**Finding the biaxial strain in the (001) plane that gives MnCoNi6 (C2/m) a target volume per atom**

The aim of this search is to find the biaxial strain in the (001) plane at which the volume per atom of MnCoNi6 (C2/m) reaches 11.201 Å³, within 0.010 Å³. The question is answered with MEAM calculations in LAMMPS. For this question, the available settings are -1, -0.5, 0, +0.5 and +1 %. Runs at any setting in between cannot be made.

Starting at 0 %, the calculation returns 11.148 Å³.

Stretching a crystal usually gives it more volume, as is known from physics. With the current value too low, this fixes the side on which the next setting lies, and +1 % was therefore run. Its result was 11.261 Å³.

Drawing a straight line through the last two runs places the target near +0.47 %. The closest setting that can be used is +0.5 %, and there the result is 11.204 Å³.

The value now agrees with the target of 11.201 Å³ within the tolerance, and the search is complete after three runs.